### Share of Hg replaced by Mg as a control parameter for the lattice parameter a of CdHgTeS (P3m1)

The share of Hg replaced by Mg at which the lattice parameter a of CdHgTeS (P3m1) equals 4.3234 Å within 0.0020 Å is sought. Calculations are carried out with PBEsol in VASP 6.6.1. Calculations can be performed only at 0, 16.7, 50, 83.3 and 100 %.

At 16.7 %, a value of 4.3583 Å is obtained in the first run. The result is too high, and one run does not show which way the setting should be changed. A second run is therefore made at 50 %, giving 4.3410 Å.

The last two runs are joined by a straight line, which meets the target at roughly 84 %. A run at 83.3 %, the nearest available setting, yields 4.3286 Å. A straight line through the last two runs reaches the target at about 97 %. The nearest available setting, 100 %, is used next and gives 4.3224 Å. This is within the tolerance around the target of 4.3234 Å, and the search is ended after four runs.